Which value of the strain along [001] under uniaxial stress brings ScSnSe2I (I-4m2) to the wanted mean nearest-neighbour distance

My goal was a mean nearest-neighbour distance of 2.793 Å for ScSnSe2I (I-4m2), within 0.001 Å, by adjusting the strain along [001] under uniaxial stress. I did the calculations in VASP at the PBE level. I can't choose the setting freely. The runs can be done at 0, +1, +2 and +3 % and at no other values.

My first run, at 0 %, gave 2.781 Å.
The value so far was too low. Since stretching a crystal usually moves its atoms apart, I knew which side to go to, and the next run at +2 % gave 2.793 Å.
This meets the target of 2.793 Å within the tolerance, and I ended the search after two runs.